### Selection among crystals that contain zirconium by formation energy

This section describes a search among 13 crystals that contain zirconium for one whose formation energy equals -3.10 eV/atom, within 0.10 eV/atom. Each candidate is calculated individually with PBEsol in VASP 6.6.1.

The table below lists the previously calculated mean nearest-neighbour distance for each of the candidates.

```
candidate   structure  mean nearest-neighbour distance (Å)
ZrHfSe4        P4/mmm                                 2.80
Zr2HfSe6        P-3m1                                 2.76
Zr2CrMo5N8       P2/m                                 2.13
ZrSi3O8          P3m1                                 1.64
BaSrZrNbO6       Pmmm                                 2.20
DyZrHf2          Pmm2                                 3.14
Sr2ZrFeO6       Fm-3m                                 2.07
ZrHfSnSe6        P3m1                                 2.73
ZrPtGe2        P4/nmm                                 2.69
Zr2Hf3N5       I4/mmm                                 2.24
Zr2HfGeO8         I-4                                 1.94
ZrNb3WC5          R3m                                 2.22
ZrO2         I4_1/amd                                 2.07
```

Among crystals that contain zirconium, a larger mean nearest-neighbour distance has mostly been found together with a higher formation energy in earlier results, and the search is directed accordingly.

1. The search begins with ZrHfSnSe6. Its formation energy is calculated to be -0.76 eV/atom.
2. Since the result exceeds the target, the next candidate should have a smaller mean nearest-neighbour distance. Zr2HfGeO8, at 1.94 Å, is selected and yields -3.15 eV/atom.

This crystal is therefore the one sought, and the search ends after two runs.